Protocol: finding a chosen elastic constant C33 within a set of crystals of space group I4mm

Out of 15 crystals of space group I4mm we seek one whose elastic constant C33 is 467.27 GPa to within 20.00 GPa, computing the elastic constant C33 for one candidate at a time with SevenNet-0 in SevenNet 0.13.0. The table below summarises the volume per atom for each candidate, taken from earlier calculations.

```json
[
  {"candidate": "BaFe2AsP", "volume per atom (Å³)": 19.078},
  {"candidate": "ErMn2AlAs", "volume per atom (Å³)": 16.516},
  {"candidate": "Zr2HfCN2", "volume per atom (Å³)": 12.374},
  {"candidate": "LuMn2AlAs", "volume per atom (Å³)": 16.246},
  {"candidate": "In2Ni3Pd", "volume per atom (Å³)": 15.698},
  {"candidate": "ZrHf2CN2", "volume per atom (Å³)": 12.184},
  {"candidate": "EuAlGa3", "volume per atom (Å³)": 21.105},
  {"candidate": "YScInN3", "volume per atom (Å³)": 13.247},
  {"candidate": "W3MoSi7Ge", "volume per atom (Å³)": 13.891},
  {"candidate": "BaIn2AuGe", "volume per atom (Å³)": 27.038},
  {"candidate": "CuPt2Mo2", "volume per atom (Å³)": 14.788},
  {"candidate": "CeCdCuO4", "volume per atom (Å³)": 12.853},
  {"candidate": "BaCo2AsP", "volume per atom (Å³)": 19.074},
  {"candidate": "LaIn2SiGe", "volume per atom (Å³)": 24.704},
  {"candidate": "CuRh2Mo2", "volume per atom (Å³)": 14.566}
]
```

The choice of candidates is guided by a trend seen in earlier results for crystals of space group I4mm: where the volume per atom is larger, the elastic constant C33 is mostly lower.

1. The first run is for BaFe2AsP and gives 75.80 GPa.
2. The value is too low. We move to a smaller volume per atom and take ZrHf2CN2 (12.184 Å³), which gives 469.63 GPa.

That is within the tolerance, so this is the crystal the search was meant to find.